# In search of the right biaxial strain in the (10-10) plane: the volume per atom of MgZn5O6 (P3m1)

At which biaxial strain in the (10-10) plane does the volume per atom of MgZn5O6 (P3m1) reach 12.16 Å³, within 0.03 Å³? Calculations with PBEsol in VASP are used to answer this question. Within this study, a crystal can be computed at -3, -1.5, 0, +1.5 and +3 % only.

An initial run is made at 0 %, and it gives 11.86 Å³.
It is well established that stretching a crystal usually gives it more volume. As the current result was too low, the setting +3 % was the sensible next choice, and it returned 12.17 Å³.
The result falls within the tolerance, which concludes the search.
Between the runs, the value should pass through exactly 12.16 Å³ at approximately +2.90 %.